We calculate the band gap of 11 crystals that contain zinc one after the other with PBE in SIESTA 5.4.2, until a value lies within 0.1 eV of 1.4 eV. Earlier calculations give the formation energy of each candidate, listed below.

<table>
<tr><th>candidate</th><th>formation energy (eV/atom)</th></tr>
<tr><td>ScZn3GaO6 (R3m)</td><td>-1.931</td></tr>
<tr><td>ZnPbTeSe (P3m1)</td><td>-0.354</td></tr>
<tr><td>ZnIn2GeO6 (R-3)</td><td>-1.460</td></tr>
<tr><td>Zn3Ga3Pt4 (P2/m)</td><td>-0.471</td></tr>
<tr><td>Zn4GaRe (F-43m)</td><td>0.250</td></tr>
<tr><td>ZnCdHg4Te4S2 (P3m1)</td><td>-0.277</td></tr>
<tr><td>ZnSi2GeP4 (I-4)</td><td>-0.060</td></tr>
<tr><td>Ca3ZnO4 (Imm2)</td><td>-2.580</td></tr>
<tr><td>Mg2Zn3O5 (C2/m)</td><td>-1.984</td></tr>
<tr><td>MgZn3CdO5 (Cm)</td><td>-1.630</td></tr>
<tr><td>Li2Zn (I4/mmm)</td><td>-0.086</td></tr>
</table>

The search draws on a trend seen earlier for crystals that contain zinc: a higher formation energy mostly comes with a smaller band gap.

1. First, Li2Zn is calculated. Its band gap is 0.0 eV.
2. The result falls short of the target. Moving to a lower formation energy, we take ScZn3GaO6 (-1.931 eV/atom), which gives 1.3 eV.

With this result the crystal in question is found, after two runs.